# Tuning the lattice parameter a of HfTiPb2O6 (P4/mmm): a search over pressure

The lattice parameter a of HfTiPb2O6 (P4/mmm) is calculated at several values of pressure with MACE-MPA-0 in MACE, until it reaches 4.0678 Å to within 0.0040 Å. Results can only be obtained for 0, 2.5, 5 and 10 GPa.

Starting at 5 GPa, the result is 4.0479 Å. At this stage the result is too low. It is known that pressure usually shortens the lattice parameters, so the search moved to 2.5 GPa, which gave 4.0661 Å. As this is within the tolerance around the target, the search ends.